Data for point defects in crystals that contain tin: locating a given change in volume per atom

Which of 13 point defects in crystals that contain tin has a change in volume per atom of -2.26 %, within 0.30 %? To answer this, the change in volume per atom is calculated for one candidate at a time with PBE+D3(BJ) in VASP 6.6.1.

Earlier calculations provide the distance to the site's neighbours of every candidate, as listed in the following table.

| candidate | crystal structure | defect | mean distance to neighbours (Å) |
|---|---|---|---|
| ZrSnTe4 | P-3m1 | 6.25% Bi | 3.079 |
| SnS2 | CdI2 type | In-doped, cell of 27 atoms | 2.626 |
| Sn2TeS3 | P3m1 | As-doped, cell of 24 atoms | 2.700 |
| PtSnSe4 | P-3m1 | I-doped, cell of 24 atoms | 3.042 |
| ZnSnTe2 | R3m | In-doped, cell of 28 atoms | 2.815 |
| SnO | P4/nmm | 12.5% Sb | 2.127 |
| Sn2SeS3 | Cm | Al-doped, cell of 24 atoms | 2.470 |
| PtSnSe2S2 | P3m1 | As-doped, cell of 36 atoms | 2.463 |
| TiSn2Se6 | P-3m1 | 16.7% P | 2.509 |
| ZrTi2SnS8 | C2/m | 6.25% Cl | 2.684 |
| BaSnF4 | P4/nmm | Bi-doped, cell of 24 atoms | 2.334 |
| Ge4Sn | Imm2 | 6.25% As | 2.538 |
| Sn4SeS7 | Cm | Br-doped, cell of 24 atoms | 2.866 |

In earlier results for point defects in crystals that contain tin, a larger change in volume per atom was mostly found where the distance to the site's neighbours was larger. This relation, limited to point defects in crystals that contain tin, is used to select candidates. First, In-doped ZnSnTe2 is calculated, giving a change in volume per atom of 1.35 %. Too high, so the search moves to a smaller distance to the site's neighbours. As-doped PtSnSe2S2, at 2.463 Å, yields -1.31 %. On a straight line through the two latest results, the target corresponds to a distance to the site's neighbours of about 2.337 Å. Among the remaining candidates Bi-doped BaSnF4 is nearest, with 2.334 Å. Its value is -2.51 %. The crystal sought has therefore been found, after three runs.